Using RPBE calculations in SIESTA, one crystal at a time, we look among 11 crystals of space group Cm for a band gap of 1.9 eV, within 0.1 eV. The mean atomic mass is already known for every candidate and is listed in the table below.

| candidate | mean atomic mass (u) |
|---|---|
| MgZn3Cd2O6 | 45.10 |
| Hf2TiSnO8 | 54.30 |
| AlGa5Sb5N | 83.20 |
| Pd6BiSb3Se4 | 109.19 |
| SiGe2Pb | 95.14 |
| AlGa5N6 | 38.30 |
| Zn2CdO3 | 48.53 |
| ZnBe3TeSe2S | 51.25 |
| Ta3VN4O4 | 59.48 |
| Ta3Si3C5 | 62.47 |
| SiGe2Sn | 73.01 |

For crystals of space group Cm, earlier results indicate that mean atomic mass and band gap mostly run against each other. A higher mean atomic mass tends to mean a smaller value of band gap, and we let this steer the search. We start with Pd6BiSb3Se4, for which the calculation gives 0.0 eV. The value lies below the target, so the next candidate should have a lower mean atomic mass. We take Ta3Si3C5, with 62.47 u, and obtain 0.0 eV. We are below the target and therefore move to a lower mean atomic mass. For AlGa5N6, at 38.30 u, we find 2.0 eV. With this result the search ends, since the crystal matches the target of 1.9 eV.